The task: find which of 8 crystals of space group Pmmn that contain oxygen reaches a band gap of 4.3 eV, within 0.1 eV, calculating one candidate at a time with PBE in CP2K 2026.2.

Earlier calculations supply the following values of formation energy:

```
candidate,formation energy (eV/atom)
ZrHfO4,-3.4902
MgZnO2,-1.9119
TiSi2SnO8,-2.3373
CaTi2O5,-3.1256
ScBO3,-2.9123
CsNa2BO3,-1.9060
ZrTiO4,-3.1007
InBO3,-1.8130
```

Earlier results for crystals of space group Pmmn that contain oxygen show that those with a higher formation energy mostly have lower values of band gap. This guides the choice. Calculated first, TiSi2SnO8 gives 1.8 eV. That is too low, so a crystal with a lower formation energy comes next: ZrHfO4, with -3.4902 eV/atom. It gives 4.3 eV. That meets the target of 4.3 eV, and the search stops after two runs.